For TaNb2N3 (P-3m1), the pressure is sought at which the change in volume per atom equals −1.5 % to within 0.1 %. The runs were made in VASP 6.6.1 with r2SCAN. Runs are possible at 2.5, 5, 7.5 and 10 GPa and at no other settings.

A first run was made at 7.5 GPa, giving −2.2 %.

A second run at 10 GPa was needed, because the value was too low and one run alone gives no direction. It yielded −2.8 %.

A linear estimate from the last two runs places the target near 4.6 GPa. The closest available setting is 5 GPa, where −1.5 % was obtained.

This agrees with the target of −1.5 % within the tolerance. The search is therefore completed, after three runs.

A summary of all runs is given below, arranged in the order of their execution.

```
pressure (GPa)  change in volume (%)
7.5                             −2.2
10                              −2.8
5                               −1.5
```